Goal: find the biaxial strain in the (001) plane that brings the volume per atom of Al2SbAs (P-4m2) to 26.21 Å³, give or take 0.06 Å³. Method: PBE, code: VASP 6.6.1. Calculations can be done at -2, -1, 0, +1 and +2 %, and at no other setting.

Our first setting is -1 %. It gives 26.49 Å³. The value so far is too high. Since stretching a crystal usually gives it more volume, the next setting to try is -2 %, which gives 26.19 Å³. That meets the target of 26.21 Å³ within the tolerance, so no further runs are needed.